At which pressure does the volume per atom of YRh2Si2 (I4/mmm) come to 15.796 Å³, within 0.030 Å³? This was determined from PBEsol calculations in VASP 6.6.1. Apart from 0, 2, 4 and 6 GPa, no settings are accessible to the runs.

The first run, at 0 GPa, gives 15.970 Å³. The value so far is too high. Since pressure lowers the volume per atom, the next run uses 2 GPa, which gives 15.788 Å³.

The target of 15.796 Å³ is thus met within tolerance, and the search stops here. If the runs are interpolated, exactly 15.796 Å³ corresponds to about 1.91 GPa.